Reaching a wanted maximum zone-centre vibration frequency in SiC (zinc blende): a scan of the share of C replaced by Ge

Using PBEsol in GPAW, we search for the share of C replaced by Ge that gives SiC (zinc blende) a maximum zone-centre vibration frequency of 559 cm⁻¹, within 20 cm⁻¹. At settings other than 0, 25, 50, 75 and 100 %, no runs could be done.

At 100 %, the first calculation gives 409 cm⁻¹.
With the first run at the limit of the range and its value too low, only the settings on the far side were left to try. 50 % came next and gave 610 cm⁻¹.
Since the results at 50 % and 100 % are on opposite sides of the target, 75 % is tried next and gives 568 cm⁻¹.
This is within the tolerance, so the search ended after three runs.
Exactly 559 cm⁻¹ would lie at about 76.4 %, based on interpolation between the runs.